Tuning the volume per atom of ReO3 (ReO3 type) through the pressure

The aim is to find the pressure at which ReO3 (ReO3 type) has a volume per atom of 13.3 Å³, to within 0.1 Å³. Each run uses rev-vdW-DF2 in VASP. Only the settings 0, 5, 10 and 20 GPa can be computed.

Starting at 0 GPa, the calculation returns 13.6 Å³.

So far the result is too high. It is known that pressure lowers the volume per atom. The search therefore moves to 5 GPa, which gives 13.3 Å³. The search ends here, after two runs. The result is within the tolerance.